# Finding a crystal with a wanted mean nearest-neighbour distance among crystals of space group I-4m2

The question is which of 12 crystals of space group I-4m2 reaches a mean nearest-neighbour distance of 2.18 Å, with a tolerance of 0.02 Å. AM05 calculations in SIESTA 5.4.2 test one candidate at a time. Already available for each candidate is its mean atomic mass, as follows.

| candidate | mean atomic mass (u) |
|---|---|
| Ga3Sb2As | 88 |
| In3Sb2As | 110 |
| CaCoNiBi2 | 115 |
| B3Sb2As | 58 |
| NaLiLu2O4 | 55 |
| Ga5AsP4 | 55 |
| LuSc2AlN4 | 43 |
| GaSi | 49 |
| Al2In3As5 | 77 |
| Ag2PdSiO4 | 52 |
| SnSb2Te2S2 | 97 |
| Al3Sb2As | 67 |

Earlier results for crystals of space group I-4m2 link mean atomic mass and mean nearest-neighbour distance: where the mean atomic mass is higher, the mean nearest-neighbour distance is mostly larger. This rule guides the search. Calculated first, In3Sb2As gives a mean nearest-neighbour distance of 2.76 Å. The result is too high. Next is B3Sb2As, whose mean atomic mass is lower at 58 u, and it gives 2.19 Å. It is therefore the crystal that was sought, and no further candidates need checking.